Determination of the pressure at which Ti3VSi2Ge2 (Pmmm) attains a specified mean nearest-neighbour distance

A value of the pressure is sought for which Ti3VSi2Ge2 (Pmmm) has a mean nearest-neighbour distance of 2.5606 Å, within 0.0010 Å. The mean nearest-neighbour distance is calculated with PET-OMAD-S using UPET. Runs are limited to the following settings: 0, 4, 8 and 12 GPa.

The initial run is carried out at 12 GPa and gives 2.5310 Å.

A value that is too low has been obtained up to this point. Given that pressure usually brings the atoms closer together, the next run is made at 4 GPa. The result is 2.5503 Å.

On a straight line through the last two results the target lies near -0.3 GPa. This is approximated by 0 GPa, which gives 2.5607 Å.

The tolerance is met, and no further runs are needed. In all, three runs were made.